# Screening of crystals that contain oxygen for a specified volume per atom

Which of 9 crystals that contain oxygen comes to a volume per atom of 32.57 Å³, within 0.30 Å³, was determined through successive LDA calculations in the unnamed code, one candidate per run. The table below gives the known mean atomic mass of every candidate.

```
candidate	structure	mean atomic mass (u)
KCdCO3F	P-6m2	32.93
SrO	NiAs type	51.81
Al2O3	R-3c	20.39
SrTeO	I4mm	77.07
SnO2	Pbcn	50.24
Ga2O3	Cmc2_1	37.49
SnO	Pmn2_1	67.35
MnO	R-3m	35.47
SiO2	I4/mmm	20.03
```

In earlier results for crystals that contain oxygen, the mean atomic mass and the volume per atom mostly rise together, and this relation guided which candidate came next. Starting with SiO2, the calculation gives a volume per atom of 17.26 Å³. Since the value falls short of the target, the next candidate is SnO, whose mean atomic mass is higher at 67.35 u. Its result is 17.28 Å³. As the value is below the target, SrTeO is chosen next for its higher mean atomic mass of 77.07 u, and it gives 32.51 Å³. This crystal is therefore the one that was sought, and the search ended there.